## Finding the strain along [100] under uniaxial stress that gives MgSiO3 (Pnma) a wanted minimum direct gap

Using HSE06@PBE in GPAW, the minimum direct gap of MgSiO3 (Pnma) is calculated at several values of the strain along [100] under uniaxial stress until it comes to 7.74 eV, within 0.01 eV. The crystal structures were relaxed beforehand with PBEsol, a different method from the one used for these values. The calculations are limited to -0.75, 0, +0.75 and +1.5 %, and no other settings are possible.

Starting at 0 %, the value comes out as 7.90 eV.

That is higher than wanted, but from one run the direction is unclear. A run at +1.5 % gives 7.74 eV.

Since this lies within the tolerance, the setting is accepted and the search ends.